We want a band gap of 0.17 eV for Hf2Ti2TeSe3S4 (single layer), within 0.01 eV. The setting to change is the strain along a shortest lattice vector under uniaxial stress. All runs are r2SCAN calculations in GPAW. The available settings are -0.75, 0, +0.75 and +1.5 %. Runs at any other setting are not possible.

Our first calculation is at 0 %. It yields 0.21 eV. The result is too high, and one run cannot tell us which way to move. At +1.5 % we get 0.31 eV. Fit a straight line to the last two points. It predicts the target at about -0.60 %. So we try -0.75 %, which gives 0.17 eV. The value matches 0.17 eV within the tolerance, and no further run is needed.